## Finding the biaxial strain in the (100) plane at which CuAgO (Cmcm) reaches a wanted minimum direct gap

We look for the biaxial strain in the (100) plane at which CuAgO (Cmcm) has a minimum direct gap of 0.92 eV (to within 0.01 eV), using PBEsol in VASP. Runs can be performed at -3, -1.5, 0, +1.5 and +3 %, but not at any intermediate setting.

At 0 %, the first result is 1.00 eV. That is above the target. A second run, at -1.5 %, gives 0.96 eV and shows the direction. A straight line through the last two runs reaches the target at about -3.0 %. The nearest available setting, -3 %, gives 0.92 eV. That result meets the target of 0.92 eV within the tolerance, and we stop after three runs.